Identifying which of the crystals of four elements meets a set minimum direct gap

This search looked for a crystal among 10 crystals of four elements whose minimum direct gap was 0.520 eV to within 0.100 eV. Each candidate was calculated separately with optB86b-vdW in VASP. The crystal structures had been relaxed with r2SCAN+rVV10 before these calculations. For each candidate, the mean atomic mass was known beforehand:

```
candidate   structure  mean atomic mass (u)
GeBiSbTe4         R3m                   131
Sr2GeSnF8        P4mm                    43
HfTi2GeO8        Pmm2                    40
HfTi2GeS8        Pmm2                    50
PtSn2Se3S3         Cm                    85
SnBiSbTe4        R-3m                   137
ScGeSbSe4         R3m                    79
GeSnPb2F8        P4mm                    63
ZrHf2Se5S        P3m1                    97
Ca2GeSnF8        P4mm                    35
```

Earlier results for crystals of four elements showed that those with a higher mean atomic mass mostly had a smaller minimum direct gap. This guided the choice of candidates. The first calculation, for GeSnPb2F8, gave 3.551 eV. Since the last result exceeded the target, SnBiSbTe4 was tried next, as its mean atomic mass of 137 u was higher. It gave 0.379 eV. A straight line through the last two results gave about 134 u for the mean atomic mass at the target. The candidate left closest to this was GeBiSbTe4, at 131 u, and it gave 0.523 eV. The candidate GeBiSbTe4 gave 0.523 eV, which met the target, and the search stopped after three runs.